# Target net spin moment per atom of FeNi (P4/mmm): search over thickness of a film with (110) faces

Runs with r2SCAN in the unnamed code determine at which thickness of a film with (110) faces the net spin moment per atom of FeNi (P4/mmm) comes to 1.80 μB, within 0.01 μB. All calculations used structures relaxed earlier with PBEsol. Calculations can be run at 3.5, 5.2, 7 and 8.7 Å only.

The first run, at 7 Å, gives 1.82 μB. Too high. With one run the direction is unknown, so a second run is made at 3.5 Å: 1.90 μB. That step went the wrong way. Reversing to 8.7 Å gives 1.80 μB. This is within the tolerance. The search is complete after three runs.